# Search over shear strain between [110] and [001] for a target maximum zone-centre phonon frequency without LO shift of HfTi3 (P4/mmm)

The aim is a maximum zone-centre phonon frequency without LO shift of 212.26 cm⁻¹ for HfTi3 (P4/mmm), within 1.00 cm⁻¹, and the shear strain between [110] and [001] needed for it is determined by calculation (PET-OMAD-S, UPET). Runs are possible at 0, +2.25, +4.5 and +6.75 % and at no other settings.

A first run was made at 0 %, giving 209.75 cm⁻¹. The first run was made at an end of the available range, and the value obtained was too low. Only settings on one side therefore remain, and +4.5 % is used next. A value of 226.37 cm⁻¹ is obtained.

As the target is enclosed by the runs at 0 % and +4.5 %, the setting +2.25 % between them was chosen. It gave 216.38 cm⁻¹. Neither 0 % nor +2.25 % gives a result within the tolerance, although the target of 212.26 cm⁻¹ lies between their results and no setting exists between them. The setting 0 % comes closest, with 209.75 cm⁻¹. A linear estimate puts the target at about +0.9 %.